The biaxial strain in the (0001) plane at which the minimum direct gap of Na2TaNbO6 (R3) reaches 4.251 eV within 0.008 eV is sought. It is determined by PBE calculations with the unnamed code. Results can be obtained at -1.5, -0.75, 0, +0.75 and +1.5 % and at no intermediate or additional settings.

A first run is made at 0 %, giving 4.294 eV. Too high. A second run at +1.5 % is needed to establish the direction and gives 4.198 eV.

A linear estimate from the last two runs puts the target near +0.67 %. At +0.75 %, the closest setting available, 4.250 eV is obtained. With this, 4.251 eV is matched within the tolerance after three runs, and the search is closed.